Suppose we need a minimum direct gap of 2.0 eV, within 0.1 eV, and have 10 crystals of four elements to choose from. Using r2SCAN in the unnamed plane-wave code, we calculate the minimum direct gap of one candidate after another.

From earlier calculations we already know the volume per atom for each candidate:

| candidate | volume per atom (Å³) |
|---|---|
| Zn2Cd2HgS5 (R3m) | 23.089 |
| SrHgPBr (Pmm2) | 30.879 |
| CaLa2SiO6 (R-3) | 12.379 |
| ZrGePb2O6 (Amm2) | 13.757 |
| Al5Ga3As4P4 (Cm) | 22.140 |
| BaSrZr2O6 (Amm2) | 14.569 |
| ZnAlSbSe (R3m) | 26.236 |
| In2SiGeO7 (Cm) | 12.453 |
| Na2CuPS4 (I-4) | 20.925 |
| Sr3MgNb2O9 (P-3m1) | 12.848 |

Earlier results show a rule for crystals of four elements: if the volume per atom is larger, the minimum direct gap is mostly smaller. The choice follows this rule. Starting with Al5Ga3As4P4, we get a minimum direct gap of 0.7 eV. That is too low, so the next crystal should have a smaller volume per atom: BaSrZr2O6, with 14.569 Å³. It gives 4.1 eV. Draw a straight line through the last two results: it reaches the target at a volume per atom of about 19.245 Å³. Among those left, Na2CuPS4 with 20.925 Å³ is nearest. Its result is 2.5 eV. Here the search finds nothing. Going by the results and by the rule that guided the search, the volume per atom of the wanted crystal should lie between 20.925 Å³ and 22.140 Å³. No untried candidate has a volume per atom in that range. Of all results, the one for Na2CuPS4 came closest, at 2.5 eV.